Going through films that contain nickel for one with the wanted maximum atomic spin moment

This search goes through 9 films that contain nickel looking for a maximum atomic spin moment of 3.433 μB (tolerance 0.100 μB). Each candidate is calculated on its own, using PBE in Quantum ESPRESSO 7.5. The table below gives the density of states near the Fermi level of each candidate, taken from earlier calculations.

| candidate | crystal structure | film | DOS within 0.2 eV of the Fermi level (states/eV per atom) |
|---|---|---|---|
| Ni3Pt(001) | C2/c | 5.5 Å | 1.6 |
| MnNi2Ge2(001) | Cmcm | 14.9 Å | 0.6 |
| Ni2Pd(10-10) | CdI2 type | 6.9 Å | 1.7 |
| CrNiTe2(010) | Imm2 | 11.4 Å | 0.7 |
| Ni2Au3(111) | – | 12 Å, Ni at the surface | 1.5 |
| Ni2Rh3(100) | C2/m | 7.5 Å | 1.8 |
| BaCoNiAs2(100) | I-4m2 | 4.0 Å | 0.7 |
| NiMoSi(110) | half-Heusler | 9.9 Å | 1.1 |
| MnNi2Si(110) | – | 8 Å, Mn at the surface | 0.6 |

Earlier results for films that contain nickel show that those with a higher density of states near the Fermi level mostly have a smaller maximum atomic spin moment, which helps pick the next candidate.

1. We started with BaCoNiAs2(100). Its maximum atomic spin moment comes out at 0.923 μB.
2. Too low, so we chose MnNi2Ge2(001), with a lower density of states near the Fermi level of 0.6 states/eV per atom. It gives 3.355 μB.

This one fits 3.433 μB within the tolerance, so the search ends here after two runs.